## Determination of the pressure at which Ta4VC5 (C2/m) attains a specified lattice parameter a

Calculations with PBE in VASP 6.6.1 are carried out at several values of the pressure until the lattice parameter a of Ta4VC5 (C2/m) lies within 0.0050 Å of 10.3970 Å. Only the settings 0, 3, 6 and 9 GPa may be used for the runs.

The initial run is made at 6 GPa and gives 10.3309 Å.

The value so far is too low. Since pressure usually shortens the lattice parameters, the next setting is 3 GPa, which gives 10.3634 Å.

A straight line through the last two runs reaches the target at about -0.1 GPa. The nearest available setting, 0 GPa, gives 10.3977 Å.

This falls within the tolerance of the target, so the search ends.